The in-plane stress of BaMnSb2 (I4/mmm) as a function of biaxial strain in the (001) plane

Calculations with PBE in VASP 6.6.1 are used to answer one question: at which biaxial strain in the (001) plane does BaMnSb2 (I4/mmm) reach an in-plane stress of -0.75 GPa, within 0.10 GPa? Not every setting can be computed. The runs are limited to -2.4, -1.2, +1.2 and +2.4 %.

At +2.4 %, the starting point, the value comes out as 1.09 GPa. Here the result is too high. Since more stretching needs more tensile stress, we can tell where to look rather than guess. The next run uses +1.2 %, and it yields 0.51 GPa. A straight line through the last two runs reaches the target at about -1.4 %. The nearest available setting is -1.2 %, which gives -0.80 GPa. That value is near enough to the target, so we stop after three runs.

Here are all the runs from this text, set out in order. The first row is the first run made.

| strain (%) | in-plane stress (GPa) |
|---|---|
| 2.4 | 1.09 |
| 1.2 | 0.51 |
| -1.2 | -0.80 |